To find the biaxial strain in the (001) plane that brings the mean nearest-neighbour distance of GeSn2N4 (P2_1/m) to 1.945 Å, within a tolerance of 0.001 Å, a sequence of PET-OMat-S calculations was run with UPET. Calculations are available only at 0, +1, +2 and +3 %, so the answer has to be drawn from these settings.

A calculation at +3 % provides the starting value of 1.957 Å. The result so far was too high, and since stretching a crystal usually moves its atoms apart, the next run used +1 %, which gave 1.945 Å. As this result falls within the tolerance around the target of 1.945 Å, the search stopped at this point.